The pressure required for a chosen lattice parameter c in MnFeNi3Pd3 (Pmmm)

At which pressure does the lattice parameter c of MnFeNi3Pd3 (Pmmm) come to 7.417 Å, to within 0.005 Å? We answer this question with CHGNet 0.3.0 calculations in the chgnet package. Only the settings 0, 1.5, 3 and 4.5 GPa may be used for runs. Intermediate values are not accessible.

We begin at 0 GPa, which yields 7.506 Å.
Because pressure usually shortens the lattice parameters, a result that is too high tells us on which side of the current setting to look. The next run uses 1.5 GPa and yields 7.468 Å.
From a linear estimate based on the last two runs, the target should be reached at about 3.5 GPa. The run at 3 GPa, the nearest possible setting, gives 7.439 Å.
A linear estimate from the last two results places the target near 4.1 GPa. We therefore run at 4.5 GPa, the nearest setting available, and obtain 7.414 Å.
The result therefore meets the target within the tolerance. In total, four runs were needed.